Among crystals of four elements, one crystal with the wanted maximum zone-centre phonon frequency without LO shift

Among 12 crystals of four elements, the search is for a crystal with a maximum zone-centre phonon frequency without LO shift of 713.7 cm⁻¹, allowing 20.0 cm⁻¹. Each candidate's maximum zone-centre phonon frequency without LO shift is computed in turn with SevenNet-l3i5 in SevenNet. For each candidate, the mean nearest-neighbour distance is already known from previous calculations:

```
candidate            mean nearest-neighbour distance (Å)
Sc2Ge3Te3Se3 (C2/m)                               2.7836
TiMoPb2O6 (Fm-3m)                                 2.1569
Al4CoNi2Cu (Pmmm)                                 2.4957
CoAg4PdSn2 (Pm)                                   2.8197
Hf2TaC2N (P-3m1)                                  2.2667
TiAl3Ni3W (R3m)                                   2.4754
ScTaPb2O6 (Pmm2)                                  2.0643
Sr2TiTaSe6 (P4/mmm)                               2.7083
YSc4InN6 (C2)                                     2.2656
Cs2CuPBr6 (P4/mmm)                                2.8393
TaNbW2Mo2 (Amm2)                                  2.7380
ZrVPb2S6 (P-3m1)                                  2.5152
```

Earlier results for crystals of four elements show that those with a larger mean nearest-neighbour distance mostly have a lower maximum zone-centre phonon frequency without LO shift, and this guides the choice among the candidates. Beginning with YSc4InN6, the maximum zone-centre phonon frequency without LO shift is found to be 601.9 cm⁻¹. Since the value is too low, the next candidate should have a smaller mean nearest-neighbour distance. TiMoPb2O6, with 2.1569 Å, gives 717.3 cm⁻¹. This is the crystal the search was meant to find, and it took two runs to reach it.